This search runs through 13 crystals of space group P2/m that contain oxygen one by one. It stops at a band gap of 1.84 eV, within 0.08 eV. All calculations use PBE in Quantum ESPRESSO 7.5. These calculations start from structures relaxed with PBEsol.

Below, each candidate appears with its known mean atomic mass.

```
candidate   mean atomic mass (u)
Nb2O5                       38.0
HfNbW2O8                    63.9
SrZrNbPbO6                  57.5
SiGeSn2O8                   38.8
KYSO                        44.0
SiGe2SnO8                   35.0
HfSiGe2O8                   40.0
Ta3WO8                      71.2
ZrHfW2O8                    63.8
Nb3WO8                      49.2
ZrSiGe2O8                   32.7
Ti3SiO8                     25.0
HfW2MoO8                    64.2
```

Among crystals of space group P2/m that contain oxygen, a higher mean atomic mass mostly goes with a smaller band gap. Earlier results show this. The choice of candidate follows it.

1. The first candidate is SiGeSn2O8. Its band gap comes out at 1.53 eV.
2. That is too low. The next candidate has a lower mean atomic mass: SiGe2SnO8, at 35.0 u. It gives 1.81 eV.

This is the crystal sought. The search ends after two runs.